Which of 9 sheets that contain lead has an ionisation energy of 6.213 eV, within 0.060 eV? I calculated the ionisation energy with PBE+D3(BJ) in GPAW, one candidate at a time.

Earlier calculations already give the mean nearest-neighbour distance of each candidate, and I have collected them in the table below.

```
candidate                              form  mean nearest-neighbour distance (Å)
TiPbBr6                        single layer                                2.590
PbO                                2 layers                                2.245
K2Pb3C3O9F2                        2 layers                                1.712
ZnPbSe2                            2 layers                                2.592
SnPbI6                             2 layers                                2.944
CdPbI4                             2 layers                                3.060
PbI2         turned 180°, I over a deeper I                                3.241
GePbAs2                            2 layers                                2.583
TiPbI3Cl3                      single layer                                2.599
```

In earlier results for sheets that contain lead, a larger mean nearest-neighbour distance is mostly paired with a higher ionisation energy. I used that pattern to decide which candidate to try.

First up is CdPbI4, with an ionisation energy of 6.091 eV.

The value is too low, so the next candidate has a larger mean nearest-neighbour distance: PbI2, at 3.241 Å, giving 6.234 eV.

That value is what I was looking for, so the search ends with this crystal.